**Adjusting the pressure until HfSi2O6 (C222) has the wanted lattice parameter a**

The task is to find the pressure at which HfSi2O6 (C222) has a lattice parameter a of 5.10 Å, within 0.01 Å. I use PBE calculations in VASP for it. Keep in mind that the setup allows 0, 4, 8 and 12 GPa and nothing else.

At 0 GPa, the first run comes out at 5.21 Å. So far the value comes out too high. I choose 4 GPa next because pressure usually shortens the lattice parameters, and it gives 5.15 Å. The linear estimate from the last two runs puts the target at about 7.3 GPa. At 8 GPa, the closest setting I can use, the value is 5.10 Å. It falls within the tolerance, which ends the search after three runs.

Here are all of those runs in one table, in the order I made them.

```
pressure (GPa)  a (Å)
0                5.21
4                5.15
8                5.10
```